Among 10 crystals of two elements, we seek an effective hole mass of 2.5 mₑ, within 0.1 mₑ. Each trial is one PBE calculation in CP2K. Before these calculations, the crystal structures were relaxed with r2SCAN. Below, band gap for each candidate, taken from earlier calculations.

```
candidate	structure	band gap (eV)
GeO2	Pccn	3.3
HfO2	fluorite	4.0
Si11C	C2	0.5
ZnSe	wurtzite	1.3
HfO2	P2_1/c	4.2
CdS	P6_3mc	1.1
ZnS	P6_3mc	2.1
ZrO2	fluorite	3.4
Si11Sn	C2	0.6
SnO2	Pccn	0.5
```

For crystals of two elements, earlier results show that those with a larger band gap mostly have a larger effective hole mass, so the choice follows band gap. Candidate 1 is Si11Sn, which gives 0.2 mₑ. To bring the value up, we choose a larger band gap. HfO2 (P2_1/c) has 4.2 eV and gives 2.5 mₑ. The search ends here: this crystal is the one sought, after two runs.